**Minimum direct gap of Sc2AlGaO6 (P-6m2) as a function of biaxial strain in the (10-10) plane**

The aim was to find the biaxial strain in the (10-10) plane that brings the minimum direct gap of Sc2AlGaO6 (P-6m2) to 3.480 eV, within 0.020 eV. I calculated it with LDA in SIESTA. The crystal structures come from an earlier relaxation with PBEsol. Calculations are possible at -1.5, -0.75, 0, +0.75 and +1.5 % only, and at no other setting.

The first run, at 0 %, gives 3.297 eV.

Since the result is too low and one run cannot show the direction, I ran a second calculation at −1.5 %. The result is 3.467 eV.

I accepted this value, since it lies within the tolerance, and made no further runs.